This entry searches 9 films that contain gallium for one with an ionisation energy of 5.735 eV, within 0.040 eV. Candidates are calculated one by one with vdW-DF2 in SIESTA 5.4.2. The calculations use structures relaxed beforehand with PBEsol. The band gap of each candidate is known from earlier calculations. The table lists them.

| candidate | crystal structure | film | band gap (eV) |
|---|---|---|---|
| GaN(10-10) | wurtzite | 11.0 Å | 1.6 |
| Al2Ga2InP5(11-20) | R3m | 5.9 Å | 0.7 |
| InGaZnO4(11-20) | R3m | 8.3 Å | 1.5 |
| GaInSbAs(11-20) | R3m | 4.3 Å | 1.2 |
| GaInP2(110) | I-42d | 6.0 Å | 0.7 |
| GaAgSe2(110) | I-42d | 8.4 Å | 1.4 |
| AlGaInN3(11-20) | P3m1 | 6.5 Å | 1.2 |
| GaInN2(010) | Cm | 6.7 Å | 0.9 |
| Ga2O3(100) | C2/m | 17.9 Å | 2.2 |

In earlier data on films that contain gallium, candidates whose band gap is larger mostly also have an ionisation energy that is higher. The next pick relies on this.

First candidate: GaInP2(110), with 5.494 eV. Too low, so the search moves to a larger band gap. GaInN2(010) has 0.9 eV and gives 5.734 eV. This is the crystal searched for. The search ends.